Finding the biaxial strain in the (001) plane that gives Sr2TaAlO6 (P4/mmm) a chosen minimum direct gap

We want the minimum direct gap of Sr2TaAlO6 (P4/mmm) to come to 1.604 eV, within 0.008 eV, and ask which biaxial strain in the (001) plane achieves this. The answer comes from PBEsol calculations in VASP. The choice is restricted to -2, -1, 0, +1 and +2 %, since these are the only settings at which a run can be made.

Our first calculation is made at 0 %. It gives 1.639 eV. We are above the target, and one run cannot show the way. A second run, at +2 %, gives 1.560 eV. A linear estimate from the last two runs puts the target near +0.9 %. The nearest setting we can use is +1 %, and it gives 1.600 eV. This result lies within the tolerance, which completes the search.